Which of these 12 crystals that contain strontium has an elastic constant C44 of 35 GPa? We accept anything within 2 GPa and check candidates one by one with SevenNet-l3i5 calculations in SevenNet. We start from what earlier calculations tell us about the volume per atom of each candidate:

```
candidate                  volume per atom (Å³)
SrHf2CdO6 (Fm-3m)                          14.0
Sr2Cd5Cu5 (P-6m2)                          21.2
Sr3SnO (Pm-3m)                             27.8
SrCa2F6 (P-3m1)                            14.9
SrTiO3 (cubic perovskite)                  12.3
SrCaCu2S4 (P4/mmm)                         20.5
SrPbSb4O12 (P-31m)                         15.2
Sr2CdSi2O7 (P-42_1m)                       15.4
SrTiO3 (R3m)                               12.4
Sr2TiNbO6 (P4/mmm)                         13.0
Ba2SrO3 (P-3m1)                            20.5
Sr3Hf2NbO9 (P4/mmm)                        14.0
```

For crystals that contain strontium, earlier results suggest that a larger volume per atom mostly goes with a lower elastic constant C44. That tells us which candidate to try.

First up is Sr2Cd5Cu5, with an elastic constant C44 of 19 GPa.

With the value below the target, SrCaCu2S4 is tried next for its smaller volume per atom of 20.5 Å³. The result is 19 GPa.

This is below the target. The next crystal is Sr2CdSi2O7, whose volume per atom of 15.4 Å³ is smaller. It gives 22 GPa.

As the result falls short of the target, Sr2TiNbO6, with a smaller volume per atom of 13.0 Å³, is calculated next and gives 67 GPa.

Linearly, the last two results point to a volume per atom near 14.7 Å³. The closest candidate still open is SrCa2F6 at 14.9 Å³, which gives 40 GPa.

From the last two results, a straight line says we need a volume per atom of roughly 15.3 Å³. Among the remaining crystals, SrPbSb4O12 is nearest with 15.2 Å³. Its result is 35 GPa.

So this crystal is the one we wanted, and we are done.